The task is to find which of 10 crystals that contain tellurium has an effective electron mass of 0.410 mₑ, within 0.020 mₑ. The effective electron mass is calculated for one candidate at a time with PBEsol in FLEUR. Values of minimum direct gap for each candidate, from earlier calculations, are listed below.

| candidate | structure | minimum direct gap (eV) |
|---|---|---|
| K2Te | antifluorite | 2.220 |
| MgTe | NiAs type | 1.945 |
| Na2Cd3Te4 | P-43m | 0.908 |
| CsKMgTe2 | P-4m2 | 1.529 |
| Y2TeO2 | I4/mmm | 2.231 |
| Ba2CaTeO6 | Fm-3m | 3.305 |
| KScTe2 | R-3m | 1.239 |
| Mg3Te2Se | P3m1 | 1.805 |
| Zn3Te2Se | I-4m2 | 1.028 |
| RbLuTe2 | R-3m | 1.996 |

Among crystals that contain tellurium, a larger minimum direct gap has mostly been found together with a larger effective electron mass in earlier results. This trend is used to select candidates. First run: Mg3Te2Se, with an effective electron mass of 0.188 mₑ. Below target. Next is RbLuTe2, with a larger minimum direct gap (1.996 eV). Result: 0.422 mₑ. This crystal is the one sought, and the search ends.